# Finding the pressure that gives Ni2SiGe (P2_1/m) a chosen lattice parameter c

The task is to find the pressure at which Ni2SiGe (P2_1/m) has a lattice parameter c of 5.523 Å, give or take 0.007 Å. We use PET-OMAD-S in UPET 0.3.1 and try one setting after another. Only 0, 2.5, 5 and 7.5 GPa are available as settings for the runs, and any answer must be chosen from among them.

Our first calculation, at 5 GPa, yields 5.564 Å.

Because the current value is too high, we need to push it the other way. Here a basic physical fact helps: pressure usually shortens the lattice parameters. Following it, we choose 7.5 GPa and obtain 5.522 Å.

The result lies within the tolerance, which means the search is finished. Reaching 5.523 Å took two runs.